# Finding the biaxial strain in the (0001) plane that gives SnSb2Te4 (R-3m) a target density

Calculations with r2SCAN+rVV10 in VASP are used to find out at which biaxial strain in the (0001) plane the density of SnSb2Te4 (R-3m) equals 6.397 g/cm³, to within 0.010 g/cm³. Only the settings -2.4, -1.2, 0, +1.2 and +2.4 % can be computed.

A first run is made at 0 %. It gives 6.324 g/cm³.

So far the value is too low. It is known that stretching a crystal usually lowers its density, and this points to -2.4 % as the next setting. The run there returns 6.465 g/cm³.

A straight line through the last two runs reaches the target at about -1.2 %. The nearest available setting is -1.2 %, which gives 6.392 g/cm³.

The search is complete after three runs, because this value is within the tolerance.